**Volume per atom of Sc3In2N5 (I4/mmm) as a function of strain along [001] under uniaxial stress**

The aim is to establish the strain along [001] under uniaxial stress for which the volume per atom of Sc3In2N5 (I4/mmm) lies within 0.006 Å³ of 12.123 Å³. To this end, runs at several settings were made with SevenNet-0 in SevenNet 0.13.0. It should be understood that results can be obtained solely at 0, +0.75, +1.5 and +2.25 %.

The first run, at 0 %, gives 12.084 Å³. At this stage the result is too low. It is known that stretching a crystal usually gives it more volume, and the search therefore moves to +0.75 %, where the value is 12.120 Å³. The deviation from the target is within the tolerance, and the search ends here.